This section looks for the share of Ga replaced by B at which the density of AlGa2In2Sb5 (C222_1) comes to 5.354 g/cm³ (to within 0.010 g/cm³). The calculations use PET-OMat-S in UPET 0.3.1. Runs are possible at 0, 25, 50, 75 and 100 % and at no other settings.

We begin at 100 %, which gives 5.415 g/cm³. With the first setting already at the limit of the range and its result too high, every remaining candidate lies on one side. Next in line is 50 %, with a result of 5.278 g/cm³. A linear estimate from the last two runs puts the target at roughly 78 %. We therefore run at 75 %, the closest available setting, and obtain 5.361 g/cm³. That is close enough to the target to count, and the search ends here.

All of the runs set out above are collected in the following table, in the order in which they were made.

| share replaced (%) | density (g/cm³) |
|---|---|
| 100 | 5.415 |
| 50 | 5.278 |
| 75 | 5.361 |